Band gap of SbAsTe2S (single layer) as a function of biaxial strain in its plane

The question is which biaxial strain in its plane brings the band gap of SbAsTe2S (single layer) to 0.56 eV, within 0.01 eV. It is answered by LDA (VWN) calculations carried out with FLEUR. Structural relaxation had been carried out beforehand with PBE. Runs are available at -2, -1, 0, +1 and +2 % and at no intermediate or further settings.

Starting at +1 %, the calculated value is 0.66 eV. The value is above the target, and the direction of change is not yet known, so a second run is done at -1 %, giving 0.78 eV. A linear estimate from the last two results gives about +2.7 %. The closest setting that can be used is +2 %, and it gives 0.56 eV. This is sufficiently close to the target of 0.56 eV, so the search ends after three runs.